**Setting the lattice parameter b of MgSn5O6 (single layer) through the choice of share of Sn replaced by Ge**

Task: find the share of Sn replaced by Ge at which MgSn5O6 (single layer) has a lattice parameter b of 15.5895 Å ± 0.0400 Å, using r2SCAN in the unnamed code. Runs can be done only at 0, 20, 60, 80 and 100 %.

Starting point: 20 %, giving 15.9049 Å. That is too high, and one run does not show which way to go, so a second run follows at 60 %: 15.5849 Å. The result is close enough to 15.5895 Å, and the search ends here. By interpolation, the setting for exactly 15.5895 Å is about 59.4 %.